**Adjusting shear strain between [11-20] and [0001] to set the mean nearest-neighbour distance of Li2TaNbO6 (R3)**

Objective: find the shear strain between [11-20] and [0001] at which the mean nearest-neighbour distance of Li2TaNbO6 (R3) reaches 1.947 Å within 0.001 Å. Each run is a MACE-MPA-0 calculation in MACE. Runs are available only at the following settings: 0, +1.12, +2.25 and +3.38 %.

Starting at +3.38 %, the result is 1.936 Å.

Run 1 was made at an extreme setting, and its result was too low. The search therefore continues on one side only, with +2.25 %. Result: 1.939 Å.

A straight line through the two most recent results crosses the target at approximately -0.8 %. Calculated at 0 %: 1.946 Å.

The search is terminated: the tolerance is satisfied after three runs.